## Which of the crystals that contain arsenic reaches a target minimum direct gap

We search among 11 crystals that contain arsenic for one with a minimum direct gap of 0.8 eV within 0.1 eV, computing one candidate at a time with r2SCAN+D3(BJ)-ATM in the unnamed code.

Before the search starts, we list the volume per atom of each candidate from earlier calculations.

| candidate | structure | volume per atom (Å³) |
|---|---|---|
| Al2AsP | Pmn2_1 | 21.5 |
| AlGa2InAs4 | Amm2 | 23.9 |
| In2AsP | Pmn2_1 | 26.8 |
| Al2Ga2InAs5 | Imm2 | 23.6 |
| InAs | zinc blende | 28.2 |
| Ga6As5P | P3m1 | 22.1 |
| Ga4SbAs2P | Amm2 | 23.3 |
| AlInSbAs | P3m1 | 28.5 |
| As2H2C9S2Cl2 | P-1 | 16.1 |
| Ga3SbAs2 | I-4m2 | 24.4 |
| CaGaAsO | P6_3mc | 18.6 |

Among crystals that contain arsenic, a larger volume per atom has mostly gone together with a smaller minimum direct gap in earlier results, and the search makes use of this. The first candidate is Al2Ga2InAs5, and its minimum direct gap comes out as 1.3 eV. Since the result is too high, we go to a larger volume per atom: In2AsP, at 26.8 Å³, gives 0.6 eV. To raise the result, we pick Ga3SbAs2, whose volume per atom is smaller at 24.4 Å³. The calculation gives 0.5 eV. For Ga3SbAs2 the value moves the wrong way. The volume per atom guides the search only in part, and we continue. To raise the result, we pick AlGa2InAs4, whose volume per atom is smaller at 23.9 Å³. The calculation gives 0.9 eV. With its value inside the tolerance around the target of 0.8 eV, this crystal completes the search after four runs.